The search covers 11 crystals that contain tellurium, with the aim of finding a density of 7.91 g/cm³ (tolerance 0.20 g/cm³). Candidates were calculated one after another with PBEsol in VASP 6.6.1. The candidates and their known values of mean atomic mass are given in the table below.

| candidate | mean atomic mass (u) |
|---|---|
| MgMnTe2 (P-3m1) | 84 |
| Cd2SnPb2Te5 (R3m) | 140 |
| MgCuTe2 (P3m1) | 86 |
| HfGeTe (P4/nmm) | 126 |
| SrPb2TeO6 (Fm-3m) | 73 |
| NaAgHgTe2 (P-4m2) | 117 |
| Bi4Te3Se3 (C2) | 146 |
| KScTeS (Pmm2) | 61 |
| Li3NbTe4 (P-43m) | 78 |
| LiFeAgTe2 (C2/m) | 85 |
| Zn8Te7Se (Pmm2) | 93 |

Among crystals that contain tellurium, a higher mean atomic mass has mostly gone with a higher density in earlier results, and the selection was made accordingly.

Starting with NaAgHgTe2, the density comes out as 6.59 g/cm³. The value lies below the target. Cd2SnPb2Te5, whose mean atomic mass is higher at 140 u, was calculated next and gives 7.65 g/cm³. The linear estimate from the last two results is a mean atomic mass of about 146 u. The closest remaining candidate is Bi4Te3Se3, with 146 u, and it yields 7.89 g/cm³. This crystal meets the criterion, and the search stops here.